Our candidates are 13 crystals that contain lanthanum. The goal is a formation energy of -3.134 eV/atom, within 0.100 eV/atom. Each calculation uses PBE in CP2K and covers one crystal. Earlier calculations give the mean nearest-neighbour distance of each candidate. Here they are.

| candidate | structure | mean nearest-neighbour distance (Å) |
|---|---|---|
| LaPtGe | I4_1md | 2.7647 |
| LaScSn | I4/mmm | 3.1933 |
| LaLuSc2O6 | Pm | 2.1217 |
| La3GaBr3 | Pm-3m | 3.0816 |
| LaYBr3Cl3 | P3 | 2.8885 |
| LaYTa2O8 | C2 | 1.9721 |
| LaLu3S4 | Pm-3m | 2.7673 |
| LaY | R-3m | 3.6597 |
| LaLuAl2O6 | P-3m1 | 1.9552 |
| LaInPdO4 | I4mm | 2.1812 |
| La2LuScO6 | Cm | 2.1805 |
| La3C2I | P-3m1 | 2.7978 |
| LaLuY2O6 | Pm | 2.2722 |

Among crystals that contain lanthanum, a larger mean nearest-neighbour distance mostly goes with a higher formation energy, according to earlier results. That helps us pick the next candidate. First candidate: La3C2I. Its formation energy is -0.472 eV/atom. That is too high. So next we pick a crystal with a smaller mean nearest-neighbour distance: LaLuAl2O6, at 1.9552 Å. It gives -3.082 eV/atom. This is the crystal we were looking for.